## Matching a target maximum zone-centre phonon frequency without LO shift within a set of crystals with the rock-salt structure

We have 9 crystals with the rock-salt structure. We want one whose maximum zone-centre phonon frequency without LO shift is 135.33 cm⁻¹, give or take 7.00 cm⁻¹. The maximum zone-centre phonon frequency without LO shift comes from MACE-MPA-0 calculations in MACE 0.3.16, one crystal after another. We already know the volume per atom of every candidate from earlier calculations. Here they are.

| candidate | volume per atom (Å³) |
|---|---|
| SmS | 22.785 |
| LaTe | 34.095 |
| LaS | 25.381 |
| LaAs | 29.836 |
| YS | 21.253 |
| NiO | 9.590 |
| CsI | 58.137 |
| ScS | 17.615 |
| NiH | 6.466 |

Among crystals with the rock-salt structure, earlier results link volume per atom and maximum zone-centre phonon frequency without LO shift: those with a larger volume per atom mostly have a lower maximum zone-centre phonon frequency without LO shift. This helps us pick.

The first candidate is ScS. Its maximum zone-centre phonon frequency without LO shift comes out at 283.24 cm⁻¹. The result is above the target. Next: a crystal with a larger volume per atom, namely LaTe (34.095 Å³). Result: 132.96 cm⁻¹. This is the crystal we wanted. It took two runs.